# Which of the crystals of 5 elements meets the mean nearest-neighbour distance requirement

The goal is a mean nearest-neighbour distance of 2.89 Å, within 0.02 Å, and the candidates are 15 crystals of 5 elements. Calculations with SevenNet-0+D3(BJ) in SevenNet 0.13.0 are done for one candidate at a time. The known mean atomic mass of all candidates is listed below.

| candidate | structure | mean atomic mass (u) |
|---|---|---|
| CaHfTiPbO6 | Pm | 57.0 |
| TaInBiSbO8 | Cm | 62.9 |
| BaSrZrHfO6 | F-43m | 59.1 |
| Ba2SrZr2Nb2O12 | R-3m | 48.6 |
| NaCdCO3F | P-6m2 | 30.6 |
| BaSrNbBiO6 | I-4 | 62.3 |
| SrMgHfTiO6 | Pmm2 | 43.4 |
| ScBi2SbTe4Se2 | Pm | 125.3 |
| LaYAlGaO6 | R3 | 42.1 |
| SrHfTaNbO8 | Cm | 55.7 |
| ScTaSiGeO8 | I-4m2 | 37.9 |
| ZnCdSiGeO6 | R3 | 37.4 |
| BaLi2MgP2O8 | P-3m1 | 26.1 |
| ZnBeGeSnP4 | I-4 | 48.7 |
| Ba4Zr2HfPbO12 | I4/mmm | 65.5 |

Since earlier results for crystals of 5 elements mostly pair a higher mean atomic mass with a larger mean nearest-neighbour distance, the mean atomic mass of each candidate serves as a guide to its mean nearest-neighbour distance. A first calculation for SrHfTaNbO8 gives a mean nearest-neighbour distance of 1.98 Å. This is too low, so the next candidate has a higher mean atomic mass: ScBi2SbTe4Se2, whose mean atomic mass is 125.3 u. It gives 2.89 Å. This is the crystal the search was looking for.